The question was at which biaxial strain in the (001) plane the in-plane stress of Ta (bcc) would come to -1.6 GPa, with a tolerance of 0.3 GPa. Calculations with EAM in LAMMPS were used to answer it. Only the settings -1.5, -0.75, +0.75 and +1.5 % were accessible to the calculations.

At -1.5 %, the first calculation gave -3.3 GPa.

The result was too low, and it is known that more stretching needs more tensile stress. The search therefore moved to +0.75 %, which gave 1.7 GPa.

From the last two runs, a linear estimate placed the target near -0.73 %. We used the closest available setting, -0.75 %, and obtained -1.7 GPa.

With this result inside the tolerance, the search was complete after three runs.